This section shows how to search a set of 8 crystals of space group Pmn2_1 that contain nitrogen for a minimum direct gap of 0.66 eV, within 0.09 eV. The minimum direct gap of each candidate is calculated in turn with PBEsol in ABINIT 10.8.3.

We already know the mean atomic mass of all candidates. It is listed below.

```
candidate  mean atomic mass (u)
GaBAsN                     42.4
GaBPN                      31.4
AlBN2                      16.5
Al3InN4                    31.5
GaAlN2                     31.2
InBN2                      38.4
Ga3InN4                    47.5
ScBN2                      20.9
```

For crystals of space group Pmn2_1 that contain nitrogen, earlier results suggest a simple rule: where the mean atomic mass is higher, the minimum direct gap is mostly smaller. We let this rule guide the search.

1. The first candidate is Al3InN4, with a calculated minimum direct gap of 2.07 eV.
2. The result exceeds the target. Following the rule of thumb, we move to a higher mean atomic mass and calculate GaBAsN, whose mean atomic mass is 42.4 u. The result is 0.63 eV.

This crystal therefore meets the target of 0.66 eV, and the search is complete. It took two runs.